It was to be found at which pressure the maximum atomic spin moment of NiSnPF (P4/mmm) comes to 0.617 μB, within 0.005 μB. For this, calculations were run with PBE in VASP. Runs can only be carried out at the following settings: 0, 4, 8 and 12 GPa.

At 0 GPa, the first run gave 0.715 μB.

Since the first run already used an extreme setting and its value came out too high, the search could only continue in one direction. The next run was made at 8 GPa, which gave 0.651 μB.

A straight line through the last two runs reaches the target at about 12.3 GPa. The nearest available setting, 12 GPa, was run next and gave 0.620 μB.

This lies within the tolerance, and the search was stopped after three runs.